Among 12 crystals of space group Cm, I looked for one with a minimum optical phonon frequency of 31 cm⁻¹ within 5 cm⁻¹, calculating the minimum optical phonon frequency with PET-OMat-S in UPET for one candidate at a time.

Table 1 lists the bulk modulus of each candidate, taken from earlier calculations.

```
candidate    bulk modulus (GPa)
Nb3CrC2                     208
AlGa2In2As5                  55
YSc2AlN4                    167
Mg5Se2S3                     50
Ge5C3                       106
Nb3Co6CuW3                  219
In5As3P2                     52
Mg2CdHgTe4                   35
TaNb3Sb2As2                 145
Pd8Si5Ge3                   134
Mg3Cd3Te5Se                  36
Na5Sb5P6H2                   21
```

The choice of candidates was guided by earlier results for crystals of space group Cm, in which a higher bulk modulus was mostly accompanied by a higher minimum optical phonon frequency. The first candidate was Nb3CrC2, for which I obtained a minimum optical phonon frequency of 153 cm⁻¹. With the result too high, I selected Mg2CdHgTe4, which has a lower bulk modulus of 35 GPa. It yielded 24 cm⁻¹. A straight line through the last two results puts the target at a bulk modulus of about 44 GPa. Of the remaining candidates, Mg5Se2S3 comes closest, at 50 GPa, and it gave 64 cm⁻¹. Drawing a straight line through the two most recent points, I expect the target at a bulk modulus of roughly 38 GPa. I therefore calculated Mg3Cd3Te5Se, whose bulk modulus of 36 GPa is the closest left, and obtained 28 cm⁻¹. With this result inside the tolerance, I identified this crystal as the one sought.